**Si5SnC6 (Cm): lattice parameter a as controlled by share of Si replaced by Ge**

The aim is to find the share of Si replaced by Ge at which Si5SnC6 (Cm) has a lattice parameter a of 16.9789 Å (tolerance 0.0300 Å). Calculations were run with r2SCAN in VASP. The available settings are limited to 0, 20, 60, 80 and 100 %.

At 0 %, the starting point, the result is 16.4527 Å. An undershoot at the very first run, which used the outermost setting, leaves a single direction open. Moving one step in that direction, to 20 %, gives 16.5821 Å.

On a straight-line estimate the target falls at about 81 %, so the next run is at the nearest setting, 80 %. It gives 16.9883 Å. This meets the target within the tolerance, and the search finished after three runs.